A net spin moment per atom of 0.75 μB, to within 0.01 μB, is the aim of a search among 9 films with (001) faces. Candidates are calculated one at a time with PW91 in GPAW. Relaxation of the structures had been carried out beforehand with PBE.

For each candidate, the density of states near the Fermi level from earlier calculations is shown in the table.

| candidate | crystal structure | film | DOS within 0.2 eV of the Fermi level (states/eV per atom) |
|---|---|---|---|
| FeReMo(001) | – | 13 Å, Re at the surface | 1.01 |
| Ga2Fe5B3(001) | – | 7 Å, Ga at the surface | 0.68 |
| Ni2Cu3(001) | – | 13 Å, Ni at the surface | 1.04 |
| FeB(001) | – | 7 Å, B at the surface | 0.81 |
| MnSi(001) | P2_13 | 9.0 Å | 0.55 |
| FeMo2(001) | – | 13 Å, Mo at the surface | 0.92 |
| Co(001) | fcc | 7.0 Å | 1.21 |
| Co2Ni2AuPt(001) | – | 13 Å, Au at the surface | 1.29 |
| CoNiPt(001) | – | 13 Å, Pt at the surface | 1.24 |

The choice is guided by earlier results for films with (001) faces, in which those with a higher density of states near the Fermi level mostly have a larger net spin moment per atom.

FeMo2(001) is calculated first and yields 0.72 μB.

The value lies below the target. The next candidate, FeReMo(001), has a higher density of states near the Fermi level (1.01 states/eV per atom) and yields 0.75 μB.

With this result, the search is concluded. This crystal meets the target.